**Dependence of the volume per atom of LuInCu2 (Heusler) on the pressure and search for a target value**

The pressure at which the volume per atom of LuInCu2 (Heusler) reaches 15.7 Å³, within 0.1 Å³, is determined from calculations with PET-MAD-S 1.6 in UPET 0.3.1. Runs are possible at 0, 5, 10 and 15 GPa only, and no other settings were considered.

The first calculation, at 0 GPa, gives 17.1 Å³.

Because pressure lowers the volume per atom, and the current value is too high, the search was moved to 10 GPa. There, 15.7 Å³ was obtained. The value of 15.7 Å³ at 10 GPa lies within the tolerance, so the search is concluded after two runs.